**Matching a target minimum direct gap within a set of crystals of four elements**

This search asks which of 12 crystals of four elements reaches a minimum direct gap of 2.070 eV, with a tolerance of 0.200 eV. The calculations use SCAN in VASP and treat the candidates one by one.

Earlier calculations have already provided the mean nearest-neighbour distance for every candidate, as shown in the table below.

```
candidate    structure  mean nearest-neighbour distance (Å)
Cd4TeSe2S           Pm                                2.617
Sr2TiPbO6        Fm-3m                                2.149
LaLuAl2O6          R32                                1.975
YAlAsP             R3m                                2.482
Mg2Sb3AsO12       Cmm2                                1.932
MgPbSeS          P-6m2                                2.809
NaCNO              R3m                                1.496
Ba2ZrTiO6        Fm-3m                                2.182
Na6SbAsO8          P23                                1.985
YAlIn2O6            R3                                2.004
Al6GaInN8         C2/m                                2.005
K2Be2SbAs        P-6m2                                2.720
```

To choose among the candidates, we rely on earlier results for crystals of four elements. In those, a larger mean nearest-neighbour distance has mostly been accompanied by a smaller minimum direct gap.

To get started, we calculate LaLuAl2O6 and obtain 5.486 eV.

Since the result is too high, the next candidate should have a larger mean nearest-neighbour distance. MgPbSeS, at 2.809 Å, gives 1.385 eV.

A linear estimate from the last two results gives a mean nearest-neighbour distance of about 2.670 Å. The closest remaining candidate is K2Be2SbAs, at 2.720 Å. The result is 0.976 eV.

With K2Be2SbAs, the value went the wrong way, so the mean nearest-neighbour distance cannot be the only thing that counts. The search goes on. Since the result is too low, the next candidate should have a smaller mean nearest-neighbour distance. Cd4TeSe2S, at 2.617 Å, gives 0.612 eV.

The rule of thumb did not work for Cd4TeSe2S, whose result lies further from the target. The mean nearest-neighbour distance is evidently not the whole story, and we keep searching. Since the result is too low, the next candidate should have a smaller mean nearest-neighbour distance. Ba2ZrTiO6, at 2.182 Å, gives 2.780 eV.

The result is too high. Following our rule, we turn to YAlAsP, which has a larger mean nearest-neighbour distance of 2.482 Å, and obtain 1.974 eV.

The calculation for YAlAsP gives 1.974 eV, which meets the target of 2.070 eV. The search took six runs.